Among 12 crystals of four elements, one with a formation energy of -0.981 eV/atom within 0.080 eV/atom is sought. Each candidate is calculated separately using PBE in SIESTA.

The table below lists the volume per atom of each candidate, taken from earlier calculations.

| candidate | volume per atom (Å³) |
|---|---|
| GaInSbP (P3m1) | 28.518 |
| BaMgSO (R3m) | 20.558 |
| Li3PSe2S2 (Fmm2) | 21.845 |
| K2Be2BiAs (P-6m2) | 26.054 |
| MgZnNF (P3m1) | 14.321 |
| ZnCdHg2Te4 (I-42m) | 33.934 |
| BaLaSn2O6 (R32) | 15.407 |
| Zn4Te2SeS (R3m) | 25.280 |
| TaNbSb2O10 (Pm) | 14.550 |
| W2MoSi5Ge (Cm) | 14.055 |
| Nb2WMoO8 (Cmm2) | 11.711 |
| Li2TaNbS6 (R-3) | 19.197 |

For crystals of four elements, earlier results indicate that the formation energy is mostly higher when the volume per atom is larger. This rule guided the next choice. The first candidate is MgZnNF, with a formation energy of -1.132 eV/atom. Since the value is too low, the next candidate should have a larger volume per atom. BaLaSn2O6 (15.407 Å³) is chosen and gives -2.258 eV/atom. For BaLaSn2O6, the result moved away from the target despite the rule of thumb. This indicates that volume per atom alone is not decisive. Because the result is too low, K2Be2BiAs is calculated next, as its volume per atom of 26.054 Å³ is larger. It gives -0.165 eV/atom. A straight line through the last two results puts the target at a volume per atom of about 21.903 Å³. Of the candidates left, Li3PSe2S2 comes nearest, with 21.845 Å³, and it gives -0.904 eV/atom. This crystal is therefore the one that was looked for.